# The share of Na replaced by Ag that gives NaAlO2 (R-3m) a chosen mean nearest-neighbour distance

At which share of Na replaced by Ag does the mean nearest-neighbour distance of NaAlO2 (R-3m) reach 2.053 Å? A deviation of 0.002 Å is allowed. The runs use PBEsol in VASP 6.6.1. The settings at which a calculation may be performed are restricted to 0, 33.3, 66.7 and 100 %.

The search begins at 0 %. There the value is 2.040 Å. The first value was too low. It came from a setting at the end of the range. Every other setting lies on the same side. We try 66.7 % and get 2.069 Å. A straight line through the last two runs reaches the target at about 30 %. The nearest available setting is 33.3 %. It gives 2.054 Å. This is within the tolerance. The search ends here.